**Tuning the volume per atom of B2PN (P3m1) by changing the share of P replaced by As**

Our goal was a volume per atom of 9.27 Å³, within 0.07 Å³, for B2PN (P3m1). The question was which share of P replaced by As gave this, and we found out by calculation with PET-OMat-S in UPET. We could only run calculations at 0, 33.3, 66.7 and 100 %, so we limited the search to these settings.

As a starting point we chose 0 %. The result was 8.80 Å³. We had started at one end of the range, and the result there was already too low. Because no setting lay further out on that side, the search could only continue in the other direction. The next run used 33.3 % and returned 9.14 Å³. The last step went the right way but not far enough. We moved further, to 66.7 %, and got 9.51 Å³. The search finished with no match. Between the neighbouring settings 33.3 % and 66.7 % the result passed through the target of 9.27 Å³, but neither run came within the tolerance. The closer of the two was 33.3 %, which gave 9.14 Å³. A straight line through both results reached the target at about 45 %.